Using HSE06 in the unnamed plane-wave code, I searched for the share of Ga replaced by Al that brings the density of GaCuS2 (R-3m) to 3.98 g/cm³, within 0.04 g/cm³. The settings are limited to 0, 33.3, 66.7 and 100 %, so any run has to use one of them.

I began with a run at 0 % and got 4.22 g/cm³. Starting from the extreme setting gave a result above the target, so there was only one direction left to go. I moved to 33.3 %, and the result was 3.96 g/cm³. Since this lies within the tolerance, no further runs were needed. The search took two runs in total.